### Which of the crystals of space group Fm-3m meets a target net spin moment per atom?

From a pool of 12 crystals of space group Fm-3m, one candidate at a time is calculated with r2SCAN+rVV10 in the unnamed code, with the goal of finding a net spin moment per atom of 2.7 μB to within 0.1 μB.

The candidates are listed below together with their volume per atom, as obtained in earlier calculations.

| candidate | volume per atom (Å³) |
|---|---|
| Fe7Co | 11.8 |
| ZrVF6 | 16.7 |
| Fe7Ru | 12.4 |
| Fe7Cu | 11.9 |
| HfCoF6 | 16.0 |
| MnFe7 | 12.3 |
| TiCoF6 | 14.3 |
| La2ZrCoO6 | 12.9 |
| ZrCoF6 | 16.2 |
| ZrNiF6 | 15.9 |
| Ba2TaFeO6 | 13.2 |
| CoSnF6 | 15.7 |

For crystals of space group Fm-3m, earlier data suggest that the net spin moment per atom is mostly smaller where the volume per atom is larger, which is used to direct the search.

The search starts with TiCoF6, yielding 0.4 μB. Since the result lies below the target, the next candidate should have a smaller volume per atom. The choice is Fe7Co (11.8 Å³), giving 2.7 μB. As this matches the target within the tolerance, the crystal sought has been found and the search terminates.